The lattice parameter a of HfPbSO2 (Pmm2) and the pressure needed to hit the target

The question was what pressure brings the lattice parameter a of HfPbSO2 (Pmm2) to 4.033 Å, give or take 0.004 Å. I searched for the answer with PBE in CP2K 2026.2. Any run I do has to be at one of 0, 4, 8 and 12 GPa, as no other settings are possible.

I started at 0 GPa and got 4.122 Å.

The value so far was too high. Since pressure usually shortens the lattice parameters, I knew which side to go to, and the next run at 8 GPa gave 4.061 Å.

A straight line through the last two runs reaches the target at about 11.7 GPa. The nearest setting I could use was 12 GPa, and it gave 4.035 Å.

Close enough to the target, so I stopped here.